Among 9 crystals of space group R3, a crystal with a minimum direct gap of 4.7 eV (tolerance 0.2 eV) is sought. Candidates are calculated one after the other with HSE06@PBE using GPAW 26.7.0. The calculations were performed on structures previously relaxed at the LDA level. Each candidate is listed with its mean atomic mass, which is known beforehand.

```
candidate  mean atomic mass (u)
Ag2SiTeO6                  46.7
Li2NbBiO6                  41.2
Li7TaS6                    30.1
Li7TaSe6                   50.2
Li7TaO6                    23.3
Hf3Si3N8                   52.3
Al3GaO6                    24.7
Li2NbSbO6                  32.5
Al5GaN6                    24.1
```

Among crystals of space group R3, those with a higher mean atomic mass have mostly been found to have a smaller minimum direct gap. The choice is guided accordingly.

The first candidate is Ag2SiTeO6, and its minimum direct gap comes out as 2.2 eV. The value falls short of the target. Next, Li2NbSbO6 is chosen for its lower mean atomic mass (32.5 u), and 5.0 eV is obtained. Too high a value calls for a higher mean atomic mass, and Li2NbBiO6, with 41.2 u, is calculated next, yielding 3.1 eV. On the basis of the results obtained and the rule by which the search was guided, the wanted crystal is expected to have a mean atomic mass between 32.5 u and 41.2 u. No untried candidate falls within this range, and the search is therefore closed without a match. The closest result, 5.0 eV, was obtained for Li2NbSbO6.